**Matching a target Young's modulus within a set of crystals that contain gallium**

Search among 10 crystals that contain gallium for a Young's modulus of 57.64 GPa, within 6.00 GPa. Method: MACE-MPA-0 in MACE 0.3.16, one candidate per run. The table below lists the mean nearest-neighbour distance of every candidate, taken from earlier calculations.

| candidate | mean nearest-neighbour distance (Å) |
|---|---|
| Zn2GaAgO4 (P2/m) | 2.0323 |
| Al3GaCu4O8 (P-3m1) | 1.8935 |
| Ga5SbP4 (Imm2) | 2.4090 |
| GaAu5P (P4/mmm) | 2.7154 |
| LiGaSiO4 (C2/m) | 1.7485 |
| Ga3In2Sb2As3 (Cm) | 2.5787 |
| Ga4SiPb (R3m) | 2.7285 |
| Li3AlGa2O6 (Cm) | 1.8146 |
| MnGa2Mo (P2_1/m) | 2.6013 |
| Sc2AlGaS6 (R3) | 2.4481 |

Among crystals that contain gallium, a larger mean nearest-neighbour distance mostly goes with a lower Young's modulus, according to earlier results. The search uses this.

1. The search begins with Ga5SbP4, which gives 100.15 GPa.
2. Above target. GaAu5P, whose mean nearest-neighbour distance is larger at 2.7154 Å, gives 20.66 GPa.
3. A straight line through the last two results puts the target at a mean nearest-neighbour distance of about 2.5729 Å. Nearest among those left: Ga3In2Sb2As3 (2.5787 Å), giving 61.79 GPa.

With a target of 57.64 GPa, this crystal meets the criterion, and no further crystals are needed.